The mean nearest-neighbour distance of CoNiRuSi6 (I4mm) is to be brought to 2.3194 Å, within 0.0010 Å, by choosing the pressure. Each run is a PBEsol calculation in GPAW 26.7.0. Restrict the search to 0, 1.5, 3, 4.5 and 6 GPa, since these are the only settings at which runs can be carried out.

The first run, at 3 GPa, gives 2.3137 Å.

At present the value is too low. It is known that pressure usually brings the atoms closer together, so the search moves to 1.5 GPa. This gives 2.3200 Å.

This falls within the tolerance, which ends the search.

Interpolation between the runs puts the exact value of 2.3194 Å at about 1.64 GPa.